For AlMo3 (Immm), the share of Mo replaced by W is varied until the formation energy is within 0.0090 eV/atom of -0.1571 eV/atom. The runs use PET-MAD-S 1.6 in UPET. Only the following settings can be computed: 0, 33.3, 66.7 and 100 %.

At 100 %, the first calculation gives 0.0267 eV/atom.

The first run used the setting at one end of the range. Its value was too high. Only settings on one side are left, so 33.3 % is next. It gives -0.0906 eV/atom.

Continuing in the same direction, the next run is at 0 % and yields -0.1540 eV/atom.

This meets the target within the tolerance. The search ends after three runs.